At what biaxial strain in the (0001) plane does the minimum direct gap of GaInP2 (R3m) come to 0.543 eV (within 0.010 eV)? To find out, we ran WC calculations in FLEUR MaX-R8.1. Before these calculations, all structures were relaxed with PBEsol. The available settings are -1.5, 0, +1.5 and +3 %, and no others can be run.

The first run, at 0 %, gives 0.626 eV. The value is too high, but one run does not show the direction. We try +1.5 % next and get 0.548 eV. The target of 0.543 eV is met within the tolerance, and the search ends here.